Which of 8 crystals that contain niobium has a density of states near the Fermi level of 0.688 states/eV per atom, within 0.010 states/eV per atom? We answer this one candidate at a time. Each calculation uses r2SCAN+rVV10 in VASP. All structures had been relaxed with r2SCAN before this step. The mean atomic mass is known for all candidates. The table gives it.

| candidate | structure | mean atomic mass (u) |
|---|---|---|
| NbMo2 | P-3m1 | 94.9 |
| TiNb3CN3 | R3m | 47.6 |
| ZrNbSiGe | Pmm2 | 71.2 |
| NbRh6Mo | P-6m2 | 100.8 |
| NbW2Si3Ge3 | I4mm | 84.7 |
| HfNb3Al2C2 | P3m1 | 66.9 |
| Nb5S4 | I4/m | 65.9 |
| ZrTaNbSi6 | P2 | 59.3 |

Earlier results for crystals that contain niobium show a pattern. Those with a higher mean atomic mass mostly have a higher density of states near the Fermi level. This guides the choice. The first calculation is for HfNb3Al2C2. It yields 0.348 states/eV per atom. The value falls short of the target. We pick a higher mean atomic mass. NbRh6Mo has 100.8 u and yields 0.686 states/eV per atom. This matches the target of 0.688 states/eV per atom. The crystal sought is found after two runs.